**Dependence of the distance to the site's neighbours of BN (P-6m2) on the share of B replaced by Au**

To find the share of B replaced by Au for which the distance to the site's neighbours of BN (P-6m2) is 1.472 Å (within 0.040 Å), I ran a series of r2SCAN+rVV10 calculations in the unnamed code. Only 0, 3.12, 5.56 and 12.5 % can be used as settings.

The first run, at 12.5 %, gives 2.160 Å. First run: an extreme setting, and the value is too high. There is nothing further out in that direction, so the search moves the other way. 5.56 % gives 2.111 Å. The change was in the right direction but too small. Going further, to 3.12 %, gives 1.854 Å. Since the last step did not go far enough, I moved on to 0 % and obtained 1.444 Å. That is close enough to the target of 1.472 Å, and no further runs were needed.